# Screening crystals of space group R3m that contain sulfur by volume per atom

The search covers 9 crystals of space group R3m that contain sulfur. The goal is a volume per atom within 0.20 Å³ of 27.24 Å³, computed with PBE+D3 in CP2K 2026.2 for one candidate after another.

The mean atomic mass of each candidate is known in advance and given below.

```
candidate   mean atomic mass (u)
Al2SeS                      41.2
Zn5Hg2TeS6                  74.9
Sb2Te2S                    106.2
CuCSN                       30.4
CdHgSeS                    106.0
Cd2SeS                      84.0
GaInS2                      62.2
Zn2TeS                      72.6
Zn4CdTeS4                   63.0
```

In earlier results on crystals of space group R3m that contain sulfur, the volume per atom was mostly larger for those with a higher mean atomic mass. This trend guides the choice. For CuCSN, the first candidate, the calculated volume per atom is 16.97 Å³. The result lies below the target. A crystal with a higher mean atomic mass comes next, CdHgSeS (106.0 u), and gives 27.40 Å³. The search ends with CdHgSeS, which gives 27.40 Å³.